### The share of Zn replaced by Hg required for a given volume per atom of ZnCd3S4 (Cm)

This entry determines the share of Zn replaced by Hg at which ZnCd3S4 (Cm) attains a volume per atom of 24.390 Å³, within a tolerance of 0.070 Å³. The calculations use Stillinger-Weber and were run in LAMMPS. It should be understood that results can be obtained solely at 0, 33.3, 66.7 and 100 %.

At 0 %, the starting point, the result is 23.510 Å³. The next run uses 33.3 % and gives 23.974 Å³. It was chosen because the first run, at a setting at one end of the range, had given a value that was too low, which left only settings on one side.

A linear estimate from the last two results places the target near 63 %. The run is therefore made at 66.7 %, the closest setting available, and yields 24.437 Å³. With 24.437 Å³ at 66.7 %, the target is met after three runs.